### Pressure as a means to set the volume per atom of Ge2TeSe (P4/mmm)

The target is a volume per atom of 23.99 Å³ ± 0.04 Å³ for Ge2TeSe (P4/mmm). The required pressure is found from PET-MAD-S 1.6 runs in UPET. The accessible settings are restricted to 0, 0.5, 1, 1.5 and 2 GPa.

Starting at 0.5 GPa gives 24.42 Å³. The result so far is too high. Given that pressure lowers the volume per atom, 1 GPa is run next and yields 24.21 Å³. From a straight line through the last two points, the target lies near 1.52 GPa. The run at 1.5 GPa, closest to it, yields 24.00 Å³. This is within tolerance, and the search ends.